This search finds the pressure for which YNbCoAu (Amm2) reaches a mean nearest-neighbour distance of 2.609 Å, with a tolerance of 0.002 Å. Runs use r2SCAN in GPAW 26.7.0. Calculations can be set up at 0, 3, 6 and 12 GPa and at no other settings.

The search begins at 3 GPa, with a result of 2.644 Å.
The value is too high. Since pressure usually brings the atoms closer together, the next run uses 6 GPa, which gives 2.632 Å.
The last two runs, joined by a straight line, meet the target at roughly 11.8 GPa. The next run is at 12 GPa: 2.609 Å.
That meets the target within the tolerance. The search stops here after three runs.